I want the biaxial strain in the (001) plane at which the mean nearest-neighbour distance of Ga3AlAs4 (P-43m) reaches 2.472 Å, within 0.001 Å. I calculate it with GFN1-xTB in tblite. Only -1.2, 0, +1.2 and +2.4 % can be computed, so I stay with those.

I start at 0 %. It gives 2.453 Å. The value so far is too low. Since stretching a crystal usually moves its atoms apart, I moved to +2.4 %, which gave 2.472 Å. This result is within the tolerance, so no further runs are needed.